### Finding the biaxial strain in the (010) plane at which Pt3TeSe5 (Cm) reaches a target density

The aim of this numerical experiment is to find the biaxial strain in the (010) plane at which the density of Pt3TeSe5 (Cm) reaches 10.074 g/cm³, within 0.020 g/cm³, using PBE+D3(BJ) calculations in VASP. The setup permits computations at -1.6, -0.8, 0, +0.8 and +1.6 %, and no further settings are included in the series.

Starting at 0 %, we obtain 9.973 g/cm³. As the current result is too low and stretching a crystal usually lowers its density, the search continues on the side this indicates, with −1.6 %. That run gives 10.205 g/cm³. Fitting a straight line to the last two results suggests a setting of about −0.70 %. The run at −0.8 %, which is closest to this estimate, gives 10.088 g/cm³. This lies within the tolerance around the target of 10.074 g/cm³, so the search ends here after three runs.